At what share of O replaced by N is the density of states near the Fermi level of SnO (P4/nmm) equal to 0.036 states/eV per atom, within 0.007 states/eV per atom? r2SCAN+D3(BJ) calculations in the unnamed code give the answer. The search is limited to 0, 5, 12.5 and 25 %, as runs at other settings are not possible.

Starting at 25 % gives 0.176 states/eV per atom. Starting at the extreme setting left a value that is too high. Every remaining setting lies on one side. The next run uses 12.5 % and gives 0.102 states/eV per atom. A straight line through the last two runs reaches the target at about 1.4 %. The nearest available setting is 0 %, which gives 0.038 states/eV per atom. Close enough to the target. Search finished after three runs.